At which pressure does the minimum direct gap of AlN (wurtzite) reach 5.003 eV, within 0.010 eV? r2SCAN calculations in VASP 6.6.1 answer this. The set of possible settings consists of 0, 1.5, 3, 4.5 and 6 GPa and nothing in between.

The search begins at 6 GPa, which gives 5.176 eV. We start at the end of the available settings, and the value comes out too high. The remaining settings all lie on one side, so we take 3 GPa next and find 5.060 eV. A straight line through the last two runs reaches the target at about 1.5 GPa. The nearest available setting, 1.5 GPa, gives 4.999 eV. We accept this result, since it falls within the tolerance around the target 5.003 eV. The search ends after three runs.